## Matching a required minimum direct gap within a set of crystals that contain arsenic

Here is a search problem. Which of these 9 crystals that contain arsenic has a minimum direct gap of 2.7 eV to within 0.1 eV? We answer it with VASP 6.6.1 at the HSEsol level, one candidate after another. All crystal structures were first relaxed with PBEsol, and the calculations were then done on those structures.

The candidates and their known mean atomic mass are as follows.

```
candidate          mean atomic mass (u)
Ga3AlAs4 (P3m1)                      67
Y2AsPO8 (I-42d)                      34
NaBeAs (P6_3/mmc)                    36
Al5As2P3 (Imm2)                      38
AlInSbAs (R3m)                       85
Na6BiAs (P-6m2)                      53
AlInAs2 (P-4m2)                      73
GaAl3As4 (R3m)                       56
Nb2SbAsO8 (P1)                       43
```

Earlier results for crystals that contain arsenic show that those with a higher mean atomic mass mostly have a smaller minimum direct gap. We use this to guide the choice.

First up is Na6BiAs, with a result of 0.3 eV. Being below the target, the result points to a lower mean atomic mass. For NaBeAs (mean atomic mass 36 u), the calculation gave 2.2 eV. Since the result is too low, Y2AsPO8 comes next. Its mean atomic mass of 34 u is lower. The calculation gives 6.1 eV. The search ends without finding a suitable crystal. By our rule and the values computed so far, the mean atomic mass should lie between 34 u and 36 u, yet none of the remaining candidates falls there. The closest result was for NaBeAs, which gave 2.2 eV.